# Finding the biaxial strain in the (001) plane that gives SiGe2SnO8 (C2/m) a chosen strain normal to the plane

Calculations with PBEsol, run in VASP 6.6.1, can tell us at which biaxial strain in the (001) plane the strain normal to the plane of SiGe2SnO8 (C2/m) comes to 0.595 %, within a tolerance of 0.100 %. It helps to keep in mind that the calculations cover just -1, -0.5, +0.5 and +1 %, and nothing beyond these settings.

The first run, at +0.5 %, gives -0.548 %.

The value so far is too low. Since a crystal that is stretched in a plane usually gets thinner across it, the next setting to try is -1 %, on the side this points to. It gives 1.083 %.

If the result changed in a straight line, the target would lie at about -0.55 %. The run at -0.5 %, the nearest available setting, gives 0.538 %.

The target of 0.595 % has now been reached closely enough, and the search finishes after three runs.